For AlIn2BN4 (I-4) we search for the biaxial strain in the (001) plane that gives a density of 6.132 g/cm³ within 0.008 g/cm³. Each run is a PET-MAD-S 1.6 calculation in UPET 0.3.1. Runs are possible only at -2, -1, 0, +1 and +2 %.

We start at 0 % and get 6.042 g/cm³. The current result is too low. It helps to recall that stretching a crystal usually lowers its density. Following that, we moved to −2 %, with a result of 6.136 g/cm³. This is within the tolerance, and the search is complete after two runs.